We sought the pressure at which the volume per atom of AlGaPN (R3m) reaches 15.407 Å³, within 0.070 Å³, using PBE calculations in SIESTA 5.4.2. Within this study, runs can be made at 0, 2.5, 5 and 10 GPa and at no other setting.

At 0 GPa, the initial calculation yields 16.169 Å³. At this stage the result was too high. It is known that pressure lowers the volume per atom, so 5 GPa was chosen next, giving 15.439 Å³. No further settings were tried, as this value falls within the tolerance. The search thus required two runs.